## Screening films that contain yttrium by ionisation energy

The question now is which of 12 films that contain yttrium has an ionisation energy of 3.57 eV, to within 0.05 eV. I calculate the ionisation energy with PBEsol in VASP, one candidate at a time.

The table below lists the band gap of every candidate, taken from earlier calculations.

```
candidate        crystal structure                    film  band gap (eV)
NaYSO(11-20)                  P3m1                   4.2 Å           2.70
YSc2In3N6(100)                   –  10 Å, Y at the surface           0.27
YN(001)                          –   7 Å, Y at the surface           0.23
CaYAsS(110)                 P4/mmm                  11.4 Å           0.25
Y2Sc3N5(110)                I4/mmm                   4.7 Å           0.37
LaYO3(010)                  P2_1/m                   7.5 Å           2.96
Y2HfO5(001)                   Cmcm                  10.8 Å           3.14
Y2ScInN4(11-20)                R3m                   5.0 Å           0.61
YSc2InN4(100)               I4/mmm                   7.0 Å           0.97
YAl2InN4(11-20)                R3m                   7.8 Å           0.81
YScN2(010)                    C2/m                   6.6 Å           0.88
Y2AlGaN4(010)                   Cm                   8.7 Å           1.44
```

Earlier results for films that contain yttrium show that those with a larger band gap mostly have a higher ionisation energy. I use this to guide my choice.

For YN(001), the first candidate, I find 3.22 eV.

That is too low, so I turn to a crystal with a larger band gap: YScN2(010), at 0.88 eV. It gives 3.06 eV.

The rule of thumb does not hold for YScN2(010), whose result moved away from the target. Evidently the band gap is not everything. The search goes on. Since the value lies below the target, I choose a crystal with a larger band gap. This is Y2AlGaN4(010) (1.44 eV), which gives 3.61 eV.

The result lies within the tolerance of the target, which makes this the crystal I wanted.